For Mo (bcc), the aim is an entropy at 298 K of 30.12 J/(K·mol of atoms) within 0.20 J/(K·mol of atoms), reached by varying the share of Mo replaced by W. The runs use PET-OMAD-S in UPET. Runs can be carried out at 0, 25, 50, 75 and 100 %, and at no other setting.

The opening run is made at 75 % and gives 32.55 J/(K·mol of atoms).

This value is too high, and a single run does not show which direction to take, so a second run is made at 100 %. It gives 33.84 J/(K·mol of atoms).

A straight line through the last two runs reaches the target at about 28 %. The nearest available setting is 25 %, which gives 30.10 J/(K·mol of atoms).

The target of 30.12 J/(K·mol of atoms) is thereby met within the tolerance, and the search ends after three runs.